We want the biaxial strain in the (010) plane that brings the density of Si7Ge (Cm) to 2.77 g/cm³. A deviation of up to 0.01 g/cm³ is accepted. The runs use PBEsol, in GPAW. Bear in mind that the runs are limited to -1.6, -0.8, 0, +0.8 and +1.6 %.

The first run is at 0 %. It gives 2.73 g/cm³.

The current value is too low. It is known that stretching a crystal usually lowers its density. This points towards -0.8 %, which gives 2.77 g/cm³. This is close enough: 2.77 g/cm³ at -0.8 %. The search is over after two runs.